Among 14 crystals of space group Immm that contain oxygen, one with a maximum atomic spin moment of 6.638 μB is sought. The tolerance is 0.100 μB. Calculations use PBEsol in VASP 6.6.1 and cover one candidate per run.

Input data: the mean nearest-neighbour distance of each candidate, from earlier calculations.

```
candidate  mean nearest-neighbour distance (Å)
Mn2CoO3                                   2.12
BaY2MnO5                                  2.20
Sr3Fe2O5                                  2.09
LiCo2CuO8                                 1.82
V2MoSnO8                                  1.95
HfTiV2O8                                  1.94
V3MoO8                                    1.92
Ru3SiO8                                   1.85
Eu2MgO3                                   2.28
NbVSn2O8                                  1.99
NbVIr2O8                                  1.96
NbV2SnO8                                  1.96
TiNb2VO8                                  1.98
HfTiTa2O8                                 2.02
```

Guide for the search: earlier results for crystals of space group Immm that contain oxygen. In these, the maximum atomic spin moment is mostly larger where the mean nearest-neighbour distance is larger.

The first calculation is for NbVSn2O8. The result is 1.680 μB. The result falls short. The search moves to a larger mean nearest-neighbour distance. The candidate is Eu2MgO3, at 2.28 Å. The result is 6.590 μB. This is the crystal looked for. The search concludes.